We have 12 crystals that contain antimony and want the one whose volume per atom is 28.9 Å³, give or take 0.3 Å³. Using r2SCAN in VASP, we compute the volume per atom candidate by candidate. The table below gives the mean atomic mass of each candidate, which is known beforehand.

| candidate | structure | mean atomic mass (u) |
|---|---|---|
| Ga3InSb4 | P-43m | 101.38 |
| AlGa2BSb4 | Cm | 83.03 |
| Ga5SbAs2N4 | P3m1 | 56.35 |
| AlIn2Sb2N | I-4m2 | 85.69 |
| Al2In4B2Sb3As5 | Pm | 79.67 |
| KSbS2 | R-3m | 56.24 |
| AlIn3SbP3 | Pmm2 | 73.27 |
| MgGeSb2 | R3m | 85.11 |
| Ga2InSbP2 | Imm2 | 73.00 |
| Al3SbAs2 | Imm2 | 58.76 |
| Al5Sb3Te3 | Pmm2 | 80.27 |
| Ga2InSb2As | Imm2 | 95.45 |

The choice is guided by earlier results for crystals that contain antimony, in which those with a higher mean atomic mass mostly have a larger volume per atom.

1. The first candidate, KSbS2, comes out at 26.0 Å³.
2. Too low, so we move to a higher mean atomic mass and try Ga2InSbP2 (73.00 u), which gives 24.5 Å³.
3. Contrary to the tendency, the result for Ga2InSbP2 moves away from the target. Other factors besides the mean atomic mass matter, and we go on. Since the result is below the target, we pick AlIn2Sb2N, with a higher mean atomic mass of 85.69 u. Result: 25.7 Å³.
4. Below the target, so we choose Ga2InSb2As, whose mean atomic mass of 95.45 u is higher, and obtain 28.7 Å³.

That is within the tolerance, so the search is over.